The question: which of 15 crystals that contain indium has an estimated Vickers hardness of 4.8 GPa, within 0.1 GPa? We calculate the estimated Vickers hardness with PET-OMAD-S in UPET, one candidate at a time. For reference, these are the bulk moduli of the candidates from earlier calculations.

```
candidate	structure	bulk modulus (GPa)
GaIn5P6	P31m	66.08
Al2GaInSb3As	Pm	49.76
AlIn4Sb5	Imm2	41.17
Al3InSb3As	Pm	49.88
AlGaIn3As3P2	Cm	62.18
Ga2In4Sb3P3	P3m1	52.73
Al2GaIn3Sb6	C2	44.78
InB3Sb4	Pmm2	80.05
AlIn4BP6	P3m1	72.79
GaIn3As2P2	R3m	60.69
AlGaIn2Sb4	Cm	45.22
In4SbP3	R3m	55.86
AlIn2Sb3	P3m1	45.85
Al2InAsP2	I-4m2	71.47
In4SbAs3	P3m1	49.35
```

Earlier results give a guide for crystals that contain indium: when the bulk modulus is higher, the estimated Vickers hardness is mostly higher as well.

The first candidate, Ga2In4Sb3P3, comes out at 3.8 GPa.

Too low, so we move to a higher bulk modulus and try AlGaIn3As3P2 (62.18 GPa), which gives 4.6 GPa.

Drawing a straight line through the two latest results, we expect the target near a bulk modulus of 64.54 GPa. We take GaIn5P6 (66.08 GPa) and get 4.8 GPa.

That is within the tolerance, so the search is over.